Calculations with WC in FLEUR MaX-R8.1, made for one candidate at a time, are used to identify which of 15 crystals that contain sulfur has a minimum direct gap of 0.4 eV, within 0.1 eV. The crystal structures were relaxed beforehand with r2SCAN.

Each candidate's mean atomic mass, known beforehand, is given in the following table.

| candidate | mean atomic mass (u) |
|---|---|
| NaScS2 (R-3m) | 33 |
| IrSbS (P2_13) | 115 |
| Zn3HgS4 (Pm) | 66 |
| Zr2As2S (P-3m1) | 73 |
| HgPb5S6 (P-6m2) | 119 |
| AlAgS2 (P3m1) | 50 |
| BeCd3SeS3 (R3m) | 65 |
| Zn3CdS4 (P-43m) | 55 |
| PbS (rock salt) | 120 |
| ZnCuAgGeS4 (I-4) | 55 |
| Zn3SeS2 (P3m1) | 57 |
| GaAgSeS (I2_12_12_1) | 72 |
| SnS2 (Fd-3m) | 61 |
| GaCuS2 (R-3m) | 49 |
| Mg2SeS (P-4m2) | 40 |

Guided by earlier results for crystals that contain sulfur, in which a higher mean atomic mass mostly came with a smaller minimum direct gap, the search picks its candidates accordingly. The first candidate is Mg2SeS, with a calculated minimum direct gap of 2.7 eV. The value is above the target. Moving to a higher mean atomic mass, the search turns to PbS (120 u), which gives 0.3 eV. The result matches the target of 0.4 eV within the tolerance, so this is the crystal that was looked for.